## Step by step: reaching a chosen in-plane stress in Hf2SiGeO8 (I-4) by changing the biaxial strain in the (110) plane

At which biaxial strain in the (110) plane does the in-plane stress of Hf2SiGeO8 (I-4) reach -4.9 GPa, within 0.9 GPa? We answer this with calculations using PBEsol in VASP. Runs are available at -2.4, -1.2, +1.2 and +2.4 % and at no other settings.

To begin, we try +1.2 %. The result is 4.7 GPa. It helps to recall that more stretching needs more tensile stress. With the value too high, this points us toward -2.4 %, which gives -9.4 GPa. The straight line through our last two points crosses the target near -1.3 %. Running at -1.2 %, the closest setting, gives -4.8 GPa. That is within the tolerance, and no further runs are needed.